Question: which biaxial strain in the (110) plane brings the Fermi velocity of AlCo (CsCl type) to 3.29 ×10⁵ m/s, within 0.01 ×10⁵ m/s? We use r2SCAN calculations in the unnamed code to find out. The available settings are -0.5, 0, +0.5 and +1 %. No other values can be used.

The search starts at 0 %, with a result of 3.27 ×10⁵ m/s. This is too low. One run does not show which way to go. So we make a second run at +0.5 %. It gives 3.22 ×10⁵ m/s. We went the wrong way. A run on the other side, at -0.5 %, gives 3.29 ×10⁵ m/s. We are close enough to 3.29 ×10⁵ m/s now, so we stop. In total we made three runs.